Mean nearest-neighbour distance of GaCuTeSe (Cc) as a function of biaxial strain in the (100) plane

At which biaxial strain in the (100) plane does GaCuTeSe (Cc) attain a mean nearest-neighbour distance of 2.4277 Å, within a tolerance of 0.0020 Å? Calculations with PET-OMAD-S in UPET 0.3.1 are used to answer this. Runs can be carried out at -1, 0, +1 and +2 % only.

Starting at 0 %, the value obtained is 2.4386 Å. The present value is too high. As stretching a crystal usually moves its atoms apart, the appropriate next setting is -1 %. The calculation at this setting gives 2.4283 Å. As this lies within the tolerance, the search terminates here.